Identifying, among crystals that contain bromine, a crystal with the required volume per atom

Among 9 crystals that contain bromine, we seek one whose volume per atom is 34.288 Å³ within 0.300 Å³, calculating candidates one by one with r2SCAN+D3(BJ) in VASP 6.6.1.

The table below gives the mean atomic mass of each candidate, which is known in advance.

| candidate | mean atomic mass (u) |
|---|---|
| GeBr4 (P2_1/c) | 78.45 |
| TeBr4 (I4_1/amd) | 89.44 |
| Cd3Br4Cl2 (P-1) | 80.86 |
| Mg4I5Br3 (Cm) | 80.95 |
| CsPbBr3 (cubic perovskite) | 115.96 |
| CsKGe2Br6 (Pm) | 79.67 |
| SnBiBr (P3m1) | 135.86 |
| NbSeSBr2 (C2/m) | 72.75 |
| TiBr3Cl (C2) | 64.61 |

Among crystals that contain bromine, a higher mean atomic mass has generally gone together with a larger volume per atom in earlier results. The search makes use of this.

For NbSeSBr2, the first crystal calculated, the volume per atom is 24.727 Å³. The value lies below the target, and CsPbBr3, whose mean atomic mass of 115.96 u is higher, is tried next. The result is 40.976 Å³. Being too high, the result points towards a lower mean atomic mass. The choice falls on Mg4I5Br3 (80.95 u), which gives 31.674 Å³. A linear estimate places the target at a mean atomic mass of about 90.79 u, and the remaining candidate nearest to it is TeBr4, whose mean atomic mass is 89.44 u. Its result is 34.316 Å³. As the value lies within the tolerance of the target, this crystal is the one sought, found after four runs.